**Finding a target mean nearest-neighbour distance among crystals of space group Cm**

Candidates are 10 crystals of space group Cm. Want mean nearest-neighbour distance at 2.55 Å, within 0.03 Å. r2SCAN in the unnamed code, one at a time.

Each candidate's mean atomic mass is already available. Here it is.

| candidate | mean atomic mass (u) |
|---|---|
| Cu2GeS3 | 49 |
| Zn3CdTe2SeS | 84 |
| AlIn2BN4 | 40 |
| TaNb2Bi3 | 166 |
| ZrTiPb2O6 | 65 |
| ZnCd2Hg3Te3S3 | 114 |
| ScAlO3 | 24 |
| VMoGe3As | 73 |
| ScAlGa4N6 | 36 |
| In4SbAsP2 | 90 |

Among crystals of space group Cm, earlier results link a higher mean atomic mass to a larger mean nearest-neighbour distance in most cases. The choice follows this.

Run 1 is AlIn2BN4. Its mean nearest-neighbour distance comes out at 1.79 Å. Too low a result points to a higher mean atomic mass, and ZnCd2Hg3Te3S3, at 114 u, is calculated next, yielding 2.54 Å. This crystal is the one we wanted. Search done after two runs.